To find the thickness of a film with (001) faces for which the work function of Ti2NbCN2 (Immm) equals 3.12 eV within 0.01 eV, we run a series of PBEsol calculations in VASP. Runs can be carried out at 4.6, 9.1, 13.7 and 18.3 Å but not in between or beyond these settings.

We start at 13.7 Å, which gives 3.26 eV. This is too high, and a single run does not show which way to go, so a second run follows at 18.3 Å. It gives 3.29 eV. That step led away from the target. Trying 9.1 Å, on the opposite side, gives 3.18 eV. The last step went the right way but not far enough, so we continue to 4.6 Å. It gives 3.13 eV. This meets the tolerance, and the search ends here, having taken four runs in total.